Among 13 films that contain gallium, one is sought whose ionisation energy equals 4.730 eV to within 0.040 eV. Candidates are calculated in turn with PBE, using Quantum ESPRESSO 7.5. Earlier calculations provide the band gap for every candidate. These values are given in the following table.

| candidate | crystal structure | film | band gap (eV) |
|---|---|---|---|
| GaIn2Sb3(100) | I-4m2 | 4.6 Å | 0.75 |
| GaInAsN(11-20) | P3m1 | 7.4 Å | 0.30 |
| GaIn4Sb3As2(11-20) | R3m | 9.0 Å | 0.66 |
| GaAlAs2(11-20) | R3m | 4.1 Å | 1.74 |
| Ga4CdAs4Se(11-20) | R3m | 4.1 Å | 1.66 |
| GaSb(110) | zinc blende | 17.6 Å | 0.38 |
| Al3Ga2As2P3(11-20) | R3m | 4.0 Å | 1.97 |
| Al4GaAs5(11-20) | R3m | 8.1 Å | 1.13 |
| GaInS3(10-10) | R32 | 3.7 Å | 1.77 |
| Al2GaIn2Sb5(11-20) | R3m | 6.8 Å | 0.21 |
| Al2Ga2SbAs3(11-20) | R3m | 8.3 Å | 1.00 |
| Ga3AlN4(010) | Cm | 4.8 Å | 1.39 |
| GaInSbAs(11-20) | P3m1 | 6.6 Å | 0.76 |

Within films that contain gallium, earlier calculations show that a higher ionisation energy mostly accompanies a larger band gap. Candidates are chosen with this in mind.

1. The search begins with GaIn2Sb3(100). Its ionisation energy is calculated to be 4.781 eV.
2. Being too high, this result points to a crystal with a smaller band gap. The choice falls on GaSb(110) (0.38 eV), which yields 4.462 eV.
3. A straight line through the preceding two results points to a band gap of about 0.69 eV. The candidate nearest this value is GaIn4Sb3As2(11-20) (0.66 eV), for which 4.693 eV is obtained.

Its value lies within the tolerance, and this crystal is accordingly the one that was sought. The search required three runs.